Finding a crystal of the right minimum direct gap among crystals of space group C2/m that contain tellurium

The task is to find which of 13 crystals of space group C2/m that contain tellurium has a minimum direct gap of 0.429 eV, within 0.040 eV. The minimum direct gap is calculated for one candidate at a time, with PBE+D3(BJ) in GPAW.

We begin from the volumes per atom obtained in earlier calculations, shown for each candidate in the table that follows.

| candidate | volume per atom (Å³) |
|---|---|
| Y4TeSeO4 | 17.98 |
| GaTe | 29.63 |
| AsPTe3 | 26.02 |
| BiSbTeSe2 | 28.85 |
| P2TeO8 | 12.84 |
| WTeSe | 22.12 |
| Ga3Te2Se | 28.14 |
| Sb2As2Te3S3 | 25.36 |
| WTeS | 20.96 |
| ZnPTe3 | 27.42 |
| Bi4Te3S3 | 30.15 |
| As2Te2S | 24.65 |
| Bi4TeSe5 | 28.99 |

For crystals of space group C2/m that contain tellurium, earlier results indicate that the volume per atom and the minimum direct gap mostly move in opposite directions, with a larger volume per atom going with a smaller minimum direct gap. We let this guide the search.

The first candidate is Ga3Te2Se, whose minimum direct gap comes out at 0.784 eV.

That is too high, so the next candidate should have a larger volume per atom: Bi4Te3S3, with 30.15 Å³, which gives 0.150 eV.

A linear estimate based on the last two results gives a volume per atom of about 29.27 Å³, and Bi4TeSe5, with 28.99 Å³, is closest among the remaining candidates. Its result is 0.215 eV.

That is too low, so the next candidate should have a smaller volume per atom: BiSbTeSe2, with 28.85 Å³, which gives 0.249 eV.

After four runs, the search stops without finding the crystal it was meant to find. The rule behind the search and the values obtained so far place the wanted volume per atom between 28.14 Å³ and 28.85 Å³, but no remaining candidate has a volume per atom in that range. Of the crystals computed, BiSbTeSe2 came closest, with 0.249 eV.